Target: a density of states near the Fermi level of 0.569 states/eV per atom, within 0.020 states/eV per atom. Candidates: 8 crystals of space group Im-3m that contain nickel. I calculate them one by one with PBEsol, in the unnamed code.

I start from the mean nearest-neighbour distances calculated earlier for each candidate.

| candidate | mean nearest-neighbour distance (Å) |
|---|---|
| GaNi4Ge3 | 2.5215 |
| TiNi4Ge3 | 2.5261 |
| InNi4Ge3 | 2.5779 |
| Fe4Co3Ni | 2.4248 |
| Al4CoNi3 | 2.4724 |
| MnNi4Ge3 | 2.4993 |
| AlNi4Ge3 | 2.5132 |
| Mn3AlNi4 | 2.4820 |

I rely on a trend seen in earlier results for crystals of space group Im-3m that contain nickel: a larger mean nearest-neighbour distance usually means a lower density of states near the Fermi level. I begin with AlNi4Ge3 and get a density of states near the Fermi level of 0.420 states/eV per atom. That is below the target. Next is Mn3AlNi4, with a smaller mean nearest-neighbour distance of 2.4820 Å. Result: 0.800 states/eV per atom. The last two results, joined by a straight line, point to a mean nearest-neighbour distance of about 2.5010 Å. I pick MnNi4Ge3, at 2.4993 Å, and get 0.588 states/eV per atom. That matches 0.569 states/eV per atom, so the search ends here.